The mean nearest-neighbour distance of C (diamond) depends on the share of C replaced by Ge. Runs with r2SCAN in the unnamed plane-wave code are used to find where it comes to 2.457 Å, within 0.050 Å. Runs can only be done at 0, 25, 62.5, 87.5 and 100 %. Nothing in between is available.

At 0 %, the first calculation yields 1.542 Å. Run 1 was at an end of the available range. The value was too low. The search continues on the one remaining side. Setting 25 % gives 1.723 Å. The target is still ahead in the same direction. At 62.5 %, the result is 2.084 Å. Not far enough yet, so the search moves on to 100 %, which gives 2.457 Å. This meets the tolerance, which ends the search after four runs.